Goal: find which of 11 crystals that contain strontium has a volume per atom of 26.59 Å³, within 0.70 Å³. We calculate the volume per atom one candidate at a time with MACE-MPA-0+D3(BJ) in MACE 0.3.16.

The mean atomic mass is already known for every candidate:

```
candidate,structure,mean atomic mass (u)
Sr2TaBiO6,I4/m,66.1
Sr4As2O,I4/mmm,73.8
SrTiGeO5,P2_1/c,36.0
Sr4Bi2O,I4/mmm,112.1
Sr2Ta2O7,Fd-3m,59.0
BaSrZrTiO6,F-43m,46.0
Sr3Hf2O7,I4/mmm,61.0
BaSrHfTiO6,Pmmm,54.7
Sr4Sb2O,I4/mmm,87.1
Sr2LuFeO6,Fm-3m,50.2
SrZrAl2O6,I-42m,32.9
```

Earlier results for crystals that contain strontium show that those with a higher mean atomic mass mostly have a larger volume per atom. This guides the choice of candidates.

Starting candidate Sr2Ta2O7. Result: 13.93 Å³.

The result lies below the target. Next is Sr4Sb2O, whose mean atomic mass is higher (87.1 u), and it yields 29.78 Å³.

Linear estimate: a mean atomic mass of about 81.4 u. Nearest remaining candidate: Sr4As2O (73.8 u). Result: 26.97 Å³.

That matches 26.59 Å³, and the search ends with this crystal after three runs.